# A search over the strain along [100] under uniaxial stress for a wanted density of Mo10Si3Ge3 (Fmm2)

The aim of this experiment is to find the strain along [100] under uniaxial stress at which Mo10Si3Ge3 (Fmm2) has a density of 8.856 g/cm³, with a tolerance of 0.008 g/cm³. The runs use PBE in GPAW. We can perform runs at -3.6, -2.4, -1.2 and 0 %, but at no other settings.

Starting at 0 %, the result is 8.807 g/cm³.

The value so far is too low. Since stretching a crystal usually lowers its density, the next run moves to -1.2 %, which gives 8.860 g/cm³.

With this the target of 8.856 g/cm³ is met within the tolerance, and the search is complete.